## Matching the band gap of Al2O3 (C2/m) to a target value through the share of Al replaced by Ga

The share of Al replaced by Ga at which the band gap of Al2O3 (C2/m) reaches 3.724 eV, within 0.100 eV, is sought by calculations with PBEsol in ABINIT. Calculations are available for 0, 25, 50, 75 and 100 % only.

The first calculation, at 100 %, results in 2.195 eV. The first run was made at the extreme setting and gave a value that is too low, so only settings on one side remain. The next run, at 75 %, gives 2.623 eV. The target is estimated at about 11 % by a straight line through the last two points. A run at 0 %, the nearest available setting, gives 4.518 eV. From the last two runs, a straight line suggests about 31 %. The closest setting available is 25 %, which yields 3.678 eV. This is within the tolerance, and the search is ended.